**Picking a crystal from the crystals that contain tin by its transverse speed of sound**

Target: a transverse speed of sound of 1.701 km/s, within 0.070 km/s, among 8 crystals that contain tin. Calculations are SevenNet-0 in SevenNet 0.13.0, one candidate per run.

Here is the mean nearest-neighbour distance of each candidate, as known from earlier work:

```
candidate      structure  mean nearest-neighbour distance (Å)
Mg3Si2Ge2SnN8         P1                                1.892
Sc9In2SnB3         P-3m1                                2.531
Mg5SnO6             C2/m                                2.129
ZrHfSnS6            P3m1                                2.673
SnPb6Te7             R-3                                3.253
Zn2SnF6            P-62m                                2.121
LiFeSnO4           I-4m2                                2.059
Ba3ZrSn2O9          Cmmm                                2.265
```

I go by a trend among crystals that contain tin: a larger mean nearest-neighbour distance usually comes with a lower transverse speed of sound.

1. Starting with LiFeSnO4, I get a transverse speed of sound of 2.675 km/s.
2. Too high. I moved to Sc9In2SnB3, whose mean nearest-neighbour distance is larger (2.531 Å), and got 1.911 km/s.
3. The linear estimate from the last two results is a mean nearest-neighbour distance of about 2.661 Å. The closest remaining candidate is ZrHfSnS6, at 2.673 Å, which gives 2.068 km/s.
4. With ZrHfSnS6 the result got further from the target, so the mean nearest-neighbour distance alone does not decide it. To bring the value down I chose SnPb6Te7, whose mean nearest-neighbour distance of 3.253 Å is larger. Its result is 1.679 km/s.

Good enough: this crystal meets the target, and it took four runs.